Our question is simple to state: what pressure brings the mean nearest-neighbour distance of SnPbO3 (cubic perovskite) to 2.187 Å, to within 0.001 Å? Calculations with r2SCAN in the unnamed plane-wave code will tell us. Runs are available at 0, 2.5, 5 and 7.5 GPa and at no other settings.

Our starting point is 0 GPa, which gives 2.207 Å.

Our current value is too high. Because pressure usually brings the atoms closer together, the next run uses 2.5 GPa, and the result is 2.196 Å.

From a linear estimate through the last two runs we get about 4.5 GPa, so we run at the nearest available setting, 5 GPa. It gives 2.187 Å.

That is within the tolerance, and no further runs are needed.